This entry determines, by PBEsol calculations in the unnamed code, the biaxial strain in the plane normal to [001] at which Ge2Sb2Te5 (P-3m1) attains a pressure of -1.1 GPa within 0.1 GPa. Only the settings -1.81, -1.51, -0.89 and +2.15 % are open to calculation.

I start at -1.51 % and obtain 0.9 GPa. I next try +2.15 %, because the current value is too high and stretching a crystal lowers the pressure in it. The run gives -1.1 GPa. This meets the target of -1.1 GPa within the tolerance, so no further run is needed.